This section seeks the biaxial strain in the (001) plane for which InP (zinc blende) attains a volume per atom of 26.57 Å³, allowing a deviation of 0.02 Å³. The volume per atom is calculated with PBE using VASP 6.6.1. Runs were possible at -0.5, 0, +0.5 and +1 % only, and the discussion below is confined to these settings.

At 0 %, the initial calculation yields a value of 26.45 Å³.

At +1 %, the calculation gives 26.69 Å³. This setting was selected because the preceding value was too low and because stretching a crystal usually gives it more volume.

A linear estimate based on the last two runs places the target near +0.50 %. The closest setting that can be used is +0.5 %, and there the result is 26.57 Å³.

This lies within the tolerance, and the search therefore ends after three runs.